To find the biaxial strain in the (0001) plane for which the density of ZrHfNbN3 (P3m1) is 9.601 g/cm³ (within 0.010 g/cm³), I ran a series of PBE calculations in Quantum ESPRESSO 7.5. Only 0, +0.5, +1 and +1.5 % can be used as settings.

Starting at 0 %, I obtain 9.681 g/cm³. At this point the result was too high. It is known that stretching a crystal usually lowers its density, so the next run used +0.5 % and gave 9.628 g/cm³. That moved the result toward the target without reaching it, so the next run was further along, at +1 %. It yields 9.576 g/cm³. Since the target of 9.601 g/cm³ lies between the results of the adjacent settings +0.5 % and +1 %, and neither is within the tolerance, the search stops here without a match. I take +1 % as the closest setting (9.576 g/cm³). A linear estimate puts the target at about +0.76 %.